Which biaxial strain in the (001) plane gives Cr3Rh (Pm-3n) the wanted strain normal to the plane

At what biaxial strain in the (001) plane does the strain normal to the plane of Cr3Rh (Pm-3n) reach 0.76 %, within 0.07 %? Calculations with r2SCAN in the unnamed plane-wave code answer the question. Runs were possible at a fixed set of values, namely -1, -0.5, +0.5 and +1 %.

A first run at +1 % returns -0.71 %.
A known effect guides the next step: a crystal that is stretched in a plane usually gets thinner across it. The value so far is too low. So the search moves to -0.5 %. That run gives 0.36 %.
A straight line through the last two runs reaches the target at about -1.06 %. The nearest available setting is -1 %, which gives 0.74 %.
That is within the tolerance, so the search ends here.